## The maximum zone-centre phonon frequency without LO shift of ZrN (rock salt) as a function of biaxial strain in the (111) plane

I sought the biaxial strain in the (111) plane at which the maximum zone-centre phonon frequency without LO shift of ZrN (rock salt) comes to 526 cm⁻¹ with a tolerance of 1 cm⁻¹, running AM05 calculations in VASP at several settings. The available data are limited to the settings -2.4, -1.6, -0.8 and 0 %.

At -1.6 %, the starting point, the result is 518 cm⁻¹.

This is too low. Since one run does not tell me in which direction to move, I made a second run at -2.4 %, which gives 526 cm⁻¹.

This lies within the tolerance of the target, so I end the search here, after two runs.